### Matching a required effective electron mass within a set of crystals that contain lithium

Which of 12 crystals that contain lithium reaches an effective electron mass of 0.684 mₑ, within 0.040 mₑ, is settled by calculation. With PBE in GPAW, the candidates are treated one at a time. Before these calculations were made, the structures were relaxed with PBEsol, a different method.

Earlier calculations give the band gap of every candidate. These values are collected in the following table.

| candidate | structure | band gap (eV) |
|---|---|---|
| LiPSe2 | Cc | 0.562 |
| Li2AuCl3 | P-3m1 | 1.504 |
| LiAsF6 | R-3 | 5.187 |
| LiBO2 | P2_1/c | 5.706 |
| LiIn2AuSe4 | I-4 | 0.390 |
| LiCl | rock salt | 6.495 |
| Na3LiC2O6 | Cm | 4.053 |
| SrLiAl3P4 | P-43m | 1.432 |
| LiAgCl2 | R-3m | 2.588 |
| Li5AgSO2 | P4/mmm | 2.567 |
| Li2ZrMoO6 | R3 | 3.117 |
| NaLiTaNbO6 | R3 | 3.162 |

Among crystals that contain lithium, a larger band gap has mostly gone together with a larger effective electron mass in earlier results, and the search makes use of this.

Starting with LiPSe2, we find an effective electron mass of 0.382 mₑ. Since the value is too low, the next candidate is SrLiAl3P4, with a larger band gap of 1.432 eV. Its result is 0.201 mₑ. Contrary to the rule of thumb, SrLiAl3P4 lies further from the target. Evidently the band gap is not the whole story, and we continue. Since the value is too low, the next candidate is LiAgCl2, with a larger band gap of 2.588 eV. Its result is 0.386 mₑ. By a linear estimate the target should lie at a band gap of about 4.450 eV. No remaining candidate is closer than Na3LiC2O6, at 4.053 eV, and its result is 0.676 mₑ. With this, the crystal that matches the target of 0.684 mₑ has been found.